**ScTaNb2Mn2 (Imm2): finding the right biaxial strain in the (001) plane for a target density**

So for ScTaNb2Mn2 (Imm2), we're looking for the biaxial strain in the (001) plane where the density comes out at 8.78 g/cm³, within 0.01 g/cm³. The runs are SevenNet-0, done in SevenNet 0.13.0. We can't pick any setting we like. We can run at -3, -2, -1 and 0 %, and only there.

First run: -1 %. Result: 8.70 g/cm³.

Right now we are too low. Here is the physics: stretching a crystal usually lowers its density. That points to -3 %. The result is 8.78 g/cm³.

That is within the tolerance. We stop here.